Here we look for a crystal with a work function of 4.755 eV, within 0.020 eV, among 12 films that contain manganese. One candidate at a time is calculated with PBE using GPAW 26.7.0.

From earlier calculations we already know the mean nearest-neighbour distance of each candidate. The table lists them.

| candidate | crystal structure | film | mean nearest-neighbour distance (Å) |
|---|---|---|---|
| NbMnAs2(10-10) | P-3m1 | 6.2 Å | 2.5052 |
| MnAlAu2(110) | Heusler | 9.0 Å | 2.7579 |
| LaMnSi2(001) | Cmcm | 8.1 Å | 2.5454 |
| MnBi(10-10) | NiAs type | 14.9 Å | 2.8248 |
| MnP(100) | – | 8 Å, P at the surface | 2.2941 |
| MnCrTe2(11-20) | R3m | 6.6 Å | 2.6558 |
| LaMn2Si2(101) | I4/mmm | 3.8 Å | 2.4991 |
| MnNi3(111) | Cu3Au type | 4.1 Å | 2.4564 |
| Mn3Sn(0001) | P6_3/mmc | 4.3 Å | 2.6452 |
| Mn3Cr2Al5Ge5(100) | – | 10 Å, Cr at the surface | 2.5169 |
| MnGaGe(001) | P4/nmm | 5.9 Å | 2.6391 |
| Mn2FeGe(100) | Ama2 | 8.3 Å | 2.4994 |

For films that contain manganese, earlier results show a common pattern: when the mean nearest-neighbour distance is larger, the work function is mostly smaller. Let's use that to pick candidates. To start, we calculate MnBi(10-10) and obtain 4.288 eV. Because the result is too low, we choose MnGaGe(001), whose mean nearest-neighbour distance of 2.6391 Å is smaller. Its result is 4.733 eV. This is too low, so a crystal with a smaller mean nearest-neighbour distance is taken next: Mn3Cr2Al5Ge5(100), with 2.5169 Å. It gives 4.450 eV. Here Mn3Cr2Al5Ge5(100) breaks the rule of thumb, since its result lies further from the target. This shows that mean nearest-neighbour distance is not everything, so we keep searching. Because the result is too low, we choose MnNi3(111), whose mean nearest-neighbour distance of 2.4564 Å is smaller. Its result is 4.737 eV. This is the crystal we were looking for, so the search is finished.